Here, 12 crystals of space group Cm are candidates. One of them should have a longitudinal speed of sound of 3.27 km/s, within 0.20 km/s. The candidates are calculated one by one with PET-OMat-S, using UPET. Earlier work provides volume per atom for each candidate, as listed in the following table.

\begin{tabular}{lr}
\hline
candidate & volume per atom (Å³) \\
\hline
Hf4Te3S5 & 26.4 \\
In4SbP3 & 28.8 \\
Si5Ge3SnC3 & 16.4 \\
Al3Ga2InTe6 & 26.8 \\
Si7Ge3C2 & 17.3 \\
Ga6SbAs5 & 24.8 \\
Si2Ge3Sn & 24.3 \\
Ta2W4C5N & 10.8 \\
Y2Sc2InN5 & 13.2 \\
MnCo2NiB2 & 8.9 \\
Ga3In3As4P2 & 25.7 \\
MgCd5Te5Se & 34.8 \\
\hline
\end{tabular}

Earlier results are available for crystals of space group Cm. They show that those with a larger volume per atom mostly have a lower longitudinal speed of sound, and the candidates are chosen accordingly.

The first candidate is Y2Sc2InN5. Its longitudinal speed of sound comes out as 7.31 km/s. Too high a value is found. Next comes MgCd5Te5Se, whose volume per atom is larger, at 34.8 Å³. The result is 3.23 km/s. With this crystal, the search is complete after two runs.